### Matching a target band gap within a set of crystals that contain lead

Which of 9 crystals that contain lead has a band gap of 0.8 eV, to within 0.1 eV? To answer this, candidates are calculated one after another with rVV10 in VASP 6.6.1. The table below lists the formation energy of the candidates, taken from earlier calculations.

```
candidate          formation energy (eV/atom)
Pb2SO (P-4m2)                         −0.6348
GePb4C3 (P3m1)                         1.2382
Pb4SO3 (Pm)                           −0.9659
MgPbSe2 (P3m1)                        −0.7634
TiSnPb2S6 (Fm-3m)                     −0.5313
GePbSe3 (P3m1)                        −0.2057
Si4Ge2PbC3 (P3m1)                      0.1657
PbI2 (R-3m)                           −0.9843
Ge2SnPbSe3S (Cm)                      −0.4029
```

Earlier results for crystals that contain lead show that those with a higher formation energy mostly have a smaller band gap. This guides the choice of candidates.

The search begins with Pb2SO, which gives 0.2 eV. Since the result is too low, the search moves to a lower formation energy. The candidate Pb4SO3, whose formation energy is −0.9659 eV/atom, gives 1.3 eV. The last two results, joined by a straight line, point to a formation energy of about −0.8154 eV/atom. Calculation for the nearest remaining candidate, MgPbSe2 with −0.7634 eV/atom, returns 0.8 eV. Accordingly, this is the crystal sought, and the search is concluded.